Calculations with LDA in VASP determine the biaxial strain in the (0001) plane at which Nb2N (P-31m) has a mean nearest-neighbour distance of 2.1088 Å, to within 0.0010 Å. The available settings are limited to -3.6, -2.4, -1.2 and 0 %.

The search begins at 0 %, with a result of 2.1348 Å. The value is too high. Since stretching a crystal usually moves its atoms apart, the next setting is −1.2 %, which gives 2.1258 Å. A straight line through the last two runs reaches the target at about −3.5 %. The nearest available setting, −3.6 %, gives 2.1081 Å. The target is 2.1088 Å, and this result is within tolerance. The search ends after three runs.